**Control of minimum direct gap in H2SeC4N (P2_1/c) by pressure**

For H2SeC4N (P2_1/c), the pressure is sought at which the minimum direct gap equals 2.883 eV to within 0.006 eV. Each run uses r2SCAN+D3(BJ)-ATM in the unnamed plane-wave code. Calculations are available only at 0, 0.5, 1 and 1.5 GPa.

We start at 0 GPa, which gives 2.965 eV. With the extreme setting already giving too high a value, only settings in one direction are left to test. Next is 0.5 GPa, with a result of 2.920 eV. The last two runs, joined by a straight line, point to about 0.91 GPa. At 1 GPa, the nearest available setting, the result is 2.883 eV. The target value 2.883 eV is reached within the tolerance, which ends the search.

Below, the runs described in this section are listed in the order of execution.

```
pressure (GPa)  minimum direct gap (eV)
0                                 2.965
0.5                               2.920
1                                 2.883
```